I looked for the biaxial strain in the (0001) plane at which the maximum atomic spin moment of Cr2O3 (R-3c) reaches 2.41 μB, within 0.01 μB, by calculating it with PBEsol in VASP. Only -3, -2, -1 and 0 % can be used as settings.

At 0 %, the first calculation yields 2.52 μB.

First run: an extreme setting, and the value is too high. There is nothing further out in that direction, so the search moves the other way. −2 % gives 2.45 μB.

A linear estimate from the last two points gives about −3.1 %, so I chose the nearest available setting, −3 %. This yields 2.41 μB.

This is within the tolerance of the target, so I stopped the search here.